**Search over strain along [001] under uniaxial stress for a chosen density of LaRh3B (Pm-3m)**

The question is at which strain along [001] under uniaxial stress the density of LaRh3B (Pm-3m) reaches 9.99 g/cm³, within 0.01 g/cm³. This is answered by calculations with PBEsol in the unnamed plane-wave code. Calculations can be carried out at 0, +0.75, +1.5 and +2.25 % only.

The first run, at 0 %, gives 10.10 g/cm³. The value so far is too high. Since stretching a crystal usually lowers its density, the next run uses +1.5 %, which gives 10.03 g/cm³.

From a straight line through the two most recent results, the target should be met near +2.36 %. The run was made at +2.25 %, the nearest possible setting, giving 9.99 g/cm³. The result is close enough to the target of 9.99 g/cm³, and three runs were needed in total.

Each of the runs discussed above is collected in the table that follows, ordered as they were run.

```
strain (%)  density (g/cm³)
0                     10.10
1.5                   10.03
2.25                   9.99
```